A minimum direct gap of 1.469 eV, within 0.100 eV, is sought among 12 films that contain aluminium. Candidates are calculated one after another with PBE in VASP 6.6.1.

The following table shows the mean nearest-neighbour distance for each candidate, taken from earlier calculations.

| candidate | crystal structure | film | mean nearest-neighbour distance (Å) |
|---|---|---|---|
| Al4SbAs2P(11-20) | R3m | 10.2 Å | 2.452 |
| ScAlO3(11-20) | R-3 | 7.6 Å | 1.897 |
| Al4AsP3(010) | Cm | 9.8 Å | 2.368 |
| Al5As4P(11-20) | R3m | 8.0 Å | 2.425 |
| LuAlO3(11-20) | R3c | 10.5 Å | 1.927 |
| AlGa2P3(11-20) | P3m1 | 7.8 Å | 2.354 |
| AlGaInP3(010) | Imm2 | 8.0 Å | 2.395 |
| GaAlSb2(11-20) | R3m | 4.4 Å | 2.645 |
| AlGa2In2P5(11-20) | R3m | 4.0 Å | 2.371 |
| Y2Al2SeO5(11-20) | – | 11 Å, Se at the surface | 2.007 |
| Al2InSb3(010) | Imm2 | 13.5 Å | 2.716 |
| ScAl2Ga3N6(10-10) | P31m | 14.6 Å | 1.909 |

Among films that contain aluminium, a larger mean nearest-neighbour distance mostly goes with a smaller minimum direct gap, according to earlier results. The search made use of this.

1. Al2InSb3(010) is calculated first. Its minimum direct gap comes out as 0.996 eV.
2. This is too low. A crystal with a smaller mean nearest-neighbour distance is next. This is GaAlSb2(11-20), with a mean nearest-neighbour distance of 2.645 Å. It gives 1.366 eV.
3. The result is too low. The next crystal, Al4SbAs2P(11-20), has a smaller mean nearest-neighbour distance of 2.452 Å. It yields 0.866 eV.
4. Al4SbAs2P(11-20) does not follow the rule of thumb. Its result lies further from the target. Other factors besides the mean nearest-neighbour distance play a part. The search continues. With the result too low, AlGa2P3(11-20) follows, having a smaller mean nearest-neighbour distance of 2.354 Å. It gives 1.608 eV.
5. A linear estimate from the last two results gives a mean nearest-neighbour distance of about 2.372 Å. The closest remaining crystal is AlGa2In2P5(11-20), at 2.371 Å. Its result is 2.053 eV.
6. Contrary to the rule of thumb, AlGa2In2P5(11-20) gives a result further from the target. The mean nearest-neighbour distance does not account for everything. The search continues. To lower the result, the search moves to a larger mean nearest-neighbour distance: Al5As4P(11-20), with 2.425 Å, gives 1.444 eV.

This is the crystal that was looked for. No further crystals were checked.